## Worked example: choosing from crystals that contain phosphorus by estimated Vickers hardness

Here we search 16 crystals that contain phosphorus for an estimated Vickers hardness of 4.64 GPa, allowing 0.09 GPa either way. Every calculation is a GFN1-xTB run in tblite, made for one candidate before moving on. For each candidate the bulk modulus has been calculated before, and the values are listed in the table.

| candidate | bulk modulus (GPa) |
|---|---|
| GaInP2 (Cm) | 72 |
| In5SbP4 (I-4) | 63 |
| In3AsP2 (Cmc2_1) | 63 |
| Al4GaInAs2P4 (C2) | 68 |
| Al2Ga4As5P (P3m1) | 61 |
| In3AsP2 (Pmn2_1) | 62 |
| Al3GaAs3P (R3m) | 65 |
| Al8GaInP10 (Cm) | 69 |
| Al5Ga3As4P4 (Cm) | 49 |
| In5AsP4 (Cm) | 64 |
| Al2AsP (Pm) | 69 |
| In4As2PN (I-4) | 60 |
| Al4As3P (Amm2) | 68 |
| In5As4P (Cm) | 55 |
| Al3GaIn6P10 (C2) | 70 |
| Ga2InAsP2 (Cc) | 68 |

We are guided by earlier results for crystals that contain phosphorus: within this group, a higher bulk modulus mostly goes with a higher estimated Vickers hardness.

Starting with Al8GaInP10, the calculation gives 5.27 GPa.

To bring the value down, we move to Al3GaAs3P, whose bulk modulus of 65 GPa is lower. Its result is 4.69 GPa.

This crystal is therefore the one we wanted, found after two runs.